Using PBE in GPAW 26.7.0, I searched 9 films that contain silicon for a density of states near the Fermi level of 0.317 states/eV per atom, within 0.030 states/eV per atom, one calculation at a time. Before choosing, it helps to look at the mean nearest-neighbour distance of the candidates, which earlier calculations have already supplied. The table below gathers them.

| candidate | crystal structure | film | mean nearest-neighbour distance (Å) |
|---|---|---|---|
| HfCo2Si2(100) | I4/mmm | 5.6 Å | 2.338 |
| NiSi2(111) | fluorite | 12.6 Å | 2.341 |
| TaSiC2(11-20) | P3m1 | 4.8 Å | 1.898 |
| NiPtSi(110) | half-Heusler | 3.9 Å | 2.372 |
| W2MoSi6(100) | C2/m | 3.9 Å | 2.523 |
| ZrTiSi2(100) | – | 7 Å, Zr at the surface | 2.682 |
| WMoSi4(110) | Cmme | 5.9 Å | 2.438 |
| VReSi4(100) | C2/m | 3.9 Å | 2.516 |
| LaMnSi2(001) | Cmcm | 8.1 Å | 2.545 |

Earlier results offer a useful hint for films that contain silicon. Those with a larger mean nearest-neighbour distance mostly also have a higher density of states near the Fermi level, so I chose with that in mind.

First up is W2MoSi6(100), with a density of states near the Fermi level of 1.119 states/eV per atom. Since the value is too high, I chose HfCo2Si2(100), with a mean nearest-neighbour distance of 2.338 Å, which is smaller. The result is 1.076 states/eV per atom. That is too high, so next comes a crystal with a smaller mean nearest-neighbour distance: TaSiC2(11-20), with 1.898 Å. It gives 0.313 states/eV per atom. With this, the search is over: this crystal is the one I was after.